# PH20C20S12O4F6 (P-1): pressure required for a target lattice parameter c

The aim is the pressure that brings the lattice parameter c of PH20C20S12O4F6 (P-1) to 15.832 Å, within 0.020 Å. Calculations with HSE06+D3(BJ) in the unnamed code answer this. Runs exist for 0, 1.5, 3 and 6 GPa and for no other setting.

We start at 3 GPa, which gives 15.677 Å. 0 GPa is chosen next because the value is too low and pressure usually shortens the lattice parameters. It gives 15.844 Å. This is within tolerance of the target, and the search ends.